Among 8 crystals with the rock-salt structure that contain oxygen, we look for one whose formation energy equals -0.9146 eV/atom, within 0.0800 eV/atom, calculating one candidate after another with PBE in VASP. The following table lists the mean nearest-neighbour distance for each candidate, taken from earlier calculations.

| candidate | mean nearest-neighbour distance (Å) |
|---|---|
| BeO | 1.824 |
| CaO | 2.420 |
| SrO | 2.603 |
| MgO | 2.123 |
| YO | 2.411 |
| FeO | 2.155 |
| CoO | 2.122 |
| NdO | 2.517 |

Among crystals with the rock-salt structure that contain oxygen, a larger mean nearest-neighbour distance mostly goes with a lower formation energy, according to earlier results. The search uses this to choose among the candidates.

The search begins with NdO. Its formation energy comes out at -2.9306 eV/atom. This is too low, so the next candidate has a smaller mean nearest-neighbour distance: CoO, at 2.122 Å. It gives -0.5336 eV/atom. From a straight line through the two latest points, the target lies at a mean nearest-neighbour distance of about 2.185 Å. Among the rest, FeO with 2.155 Å is closest. It returns -0.8732 eV/atom. This meets the target of -0.9146 eV/atom, and the search stops after three runs.